For PtO2 (single layer), the biaxial strain in its plane was sought at which the band gap equalled 1.68 eV to within 0.02 eV. All runs used PBEsol in VASP. Only the settings -1.6, -0.8, 0, +0.8 and +1.6 % were available for runs.

At +0.8 %, the initial run yielded 1.62 eV. The first value was below the target. A probe at 0 % was made next and yielded 1.69 eV. That value lay within the tolerance, and the search was closed.